# Finding the shear strain between [100] and [010] that gives Sc2AlIn2N5 (Imm2) the minimum direct gap we want

Which shear strain between [100] and [010] gives Sc2AlIn2N5 (Imm2) a minimum direct gap of 1.28 eV, to within 0.01 eV? We find out by calculating with PBE in Quantum ESPRESSO 7.5. We can only run calculations at 0, +2.25, +4.5 and +6.75 %, so those are the settings we have to work with.

Running first at 0 %, we get 1.42 eV. Starting at an end of the range, we get a value that is too high. That leaves one direction to search in. +4.5 % comes next and gives 1.28 eV. Close enough: the result sits within the tolerance, so the search ends here.